## Finding the biaxial strain in the (100) plane that sets the density of Sn2Pb8Te5Se5 (Cm)

We ask at which biaxial strain in the (100) plane the density of Sn2Pb8Te5Se5 (Cm) reaches 8.110 g/cm³, within 0.008 g/cm³. PBEsol calculations in VASP answer this. Calculations are available only at -2.25, -1.5, -0.75 and 0 %.

A first run at 0 % yields 7.996 g/cm³. Because stretching a crystal usually lowers its density, a result that is too low points to -1.5 %. That setting gives 8.106 g/cm³. This is within the tolerance of the target, so the search stops.